Which of the films that contain aluminium has the wanted ionisation energy

The target is an ionisation energy of 5.989 eV, within 0.050 eV. There are 11 films that contain aluminium to choose from. Candidates are calculated one by one, using HSE06 in VASP 6.6.1. The crystal structures were relaxed beforehand with PBE.

Each candidate's band gap comes from an earlier calculation. The table gathers these values.

| candidate | crystal structure | film | band gap (eV) |
|---|---|---|---|
| ScAlN2(11-20) | P3m1 | 6.7 Å | 3.21 |
| Al5As4P(11-20) | R3m | 8.0 Å | 1.88 |
| Al6As5P(10-10) | P31m | 18.1 Å | 2.20 |
| AlGaInAs3(100) | Imm2 | 4.2 Å | 2.16 |
| ScAlO3(100) | C2/m | 12.5 Å | 6.06 |
| Al4SbAs3(11-20) | R3m | 10.4 Å | 1.17 |
| Al3AsP2(11-20) | P3m1 | 3.9 Å | 2.93 |
| AlGa2SbAs2(010) | Cm | 6.3 Å | 0.84 |
| AlGaIn2Sb4(010) | Cm | 11.4 Å | 1.18 |
| AlInAsP(11-20) | R3m | 4.1 Å | 2.66 |
| AlIn2P3(11-20) | P3m1 | 4.1 Å | 2.71 |

The choice is guided by earlier results. In films that contain aluminium, the band gap and the ionisation energy mostly rise together. A larger band gap points to a higher ionisation energy. Start with Al6As5P(10-10). The calculation gives 5.807 eV. The value falls short. So the search moves to a larger band gap. Next is AlIn2P3(11-20), with 2.71 eV. It yields 6.070 eV. Draw a straight line through the last two results. It reaches the target near a band gap of 2.55 eV. The closest remaining candidate is AlInAsP(11-20), with 2.66 eV. Its result is 6.019 eV. The value lies within the tolerance. The crystal we wanted has been found.